At which pressure does the lattice parameter a of Si3Ge (P3m1) reach 3.9020 Å, within 0.0020 Å? Calculations with revPBE in VASP 6.6.1 answer this. The runs are limited to 0, 0.5, 1 and 2 GPa.

At 0 GPa, the first run yields 3.9194 Å. The current value is too high. The next setting follows from physics, because pressure usually shortens the lattice parameters. We choose 1 GPa. It yields 3.9030 Å. This falls within the tolerance of the target value, 3.9020 Å. The search ends after two runs.